**Searching films that contain gallium for a crystal with a chosen ionisation energy**

Which of 10 films that contain gallium has an ionisation energy of 4.9 eV, within 0.1 eV? To find out, the ionisation energy is calculated with r2SCAN in GPAW 26.7.0, one candidate at a time. All values refer to crystal structures that were relaxed beforehand with PBEsol. Previous calculations supply the starting point here, namely the band gap of each candidate:

| candidate | crystal structure | film | band gap (eV) |
|---|---|---|---|
| Al2GaInP4(010) | Cm | 3.9 Å | 2.3 |
| GaInSbP(11-20) | P3m1 | 6.3 Å | 0.9 |
| AlGaS3(100) | C2/m | 7.6 Å | 1.2 |
| GaInAsP(11-20) | P3m1 | 6.1 Å | 1.0 |
| GaIn2P3(100) | I-4m2 | 8.1 Å | 1.4 |
| Ga5SbAs4(010) | Imm2 | 10.2 Å | 0.6 |
| Al2Ga4Sb3As3(11-20) | – | 8 Å, Sb at the surface | 0.7 |
| AlGaCu2O4(10-10) | P-3m1 | 10.1 Å | 1.2 |
| GaInP2(11-20) | R3m | 4.0 Å | 2.1 |
| Cs2Ga2Br3Cl3(110) | Fmm2 | 11.3 Å | 1.1 |

Past results for films that contain gallium suggest that a larger band gap mostly comes with a higher ionisation energy. The search leans on that tendency when picking candidates.

1. For GaInSbP(11-20), the first crystal tried, the result is 5.3 eV.
2. The value lies above the target. A smaller band gap is needed, and Ga5SbAs4(010), with 0.6 eV, gives 4.8 eV.

This result is close enough to the target of 4.9 eV, which makes this crystal the one sought.